## Searching crystals of space group P-3m1 for a target transverse speed of sound

This entry identifies which of 12 crystals of space group P-3m1 has a transverse speed of sound of 4.2 km/s, within 0.1 km/s. It calculates the transverse speed of sound for one candidate at a time with MACE-MPA-0 in MACE 0.3.16. Each candidate already has a calculated volume per atom from earlier work, listed here:

<table>
<tr><th>candidate</th><th>volume per atom (Å³)</th></tr>
<tr><td>YScIn2O6</td><td>14.0</td></tr>
<tr><td>Ta2VC3</td><td>10.5</td></tr>
<tr><td>FeNi4Pd</td><td>12.1</td></tr>
<tr><td>NiAu2PdSn4</td><td>21.3</td></tr>
<tr><td>VMnAs2</td><td>15.8</td></tr>
<tr><td>Na3Bi2PS6</td><td>22.7</td></tr>
<tr><td>AlIr2Si2</td><td>15.1</td></tr>
<tr><td>Sr3TaNb2O9</td><td>13.5</td></tr>
<tr><td>ZrHfTaN3</td><td>11.6</td></tr>
<tr><td>ScIn2N3</td><td>12.5</td></tr>
<tr><td>HfMoN2</td><td>11.3</td></tr>
<tr><td>YScAl2O6</td><td>11.3</td></tr>
</table>

The search relies on a trend from earlier results for crystals of space group P-3m1: where the volume per atom is larger, the transverse speed of sound is mostly lower. The search starts with HfMoN2, whose transverse speed of sound comes out at 3.2 km/s. That is too low, so the next candidate has a smaller volume per atom: Ta2VC3, with a volume per atom of 10.5 Å³. It gives 4.1 km/s. This crystal meets the target of 4.2 km/s, so no further candidate follows.